For 11 crystals of space group P-6m2 that contain selenium, the formation energy is not yet known. The crystal that reaches -0.146 eV/atom, within 0.030 eV/atom, is located by calculating the candidates successively with r2SCAN+rVV10 in VASP 6.6.1. As a guide, the table below gives the mean atomic mass, which is known for every candidate:

| candidate | mean atomic mass (u) |
|---|---|
| In2SeS | 85.2 |
| WTeSe | 130.1 |
| HgSnSe2 | 119.3 |
| TaWSe2S2 | 97.8 |
| WMoSe4 | 99.3 |
| MgSnSe2 | 75.2 |
| ZrMoSe4 | 83.8 |
| NbW2MoSe8 | 99.0 |
| CdGeSe2 | 85.7 |
| GeSnTeSe | 99.5 |
| ReSeS | 99.1 |

The choice follows a trend seen in earlier results for crystals of space group P-6m2 that contain selenium, in which a higher mean atomic mass mostly goes with a higher formation energy.

ReSeS is calculated first and gives -0.256 eV/atom. As the result falls short of the target, the next candidate should have a higher mean atomic mass. GeSnTeSe, with 99.5 u, gives -0.134 eV/atom. This value agrees with the target of -0.146 eV/atom within the tolerance, so this crystal is the one sought.